## Determination of the biaxial strain in the (0001) plane that gave ZnCoAsBr (R3m) the wanted density

For ZnCoAsBr (R3m), the biaxial strain in the (0001) plane was sought at which the density equalled 5.443 g/cm³ to within 0.020 g/cm³. All runs used PET-MAD-S 1.6 in UPET 0.3.1. The available runs covered -2.4, -1.2, 0, +1.2 and +2.4 %, and nothing in between or beyond.

Run one was done at 0 % and gave 5.585 g/cm³.

It was known that stretching a crystal usually lowers its density. As the current value was too high, the search moved to +2.4 %, which gave 5.413 g/cm³.

With the target between the values at 0 % and +2.4 %, +1.2 % was chosen next, giving 5.495 g/cm³.

No setting met the tolerance. The target of 5.443 g/cm³ lay between the results for the neighbouring settings +1.2 % and +2.4 %, but neither result was close enough. The closest was +2.4 %, with 5.413 g/cm³. Linear interpolation between the two put the target at about +2.0 %.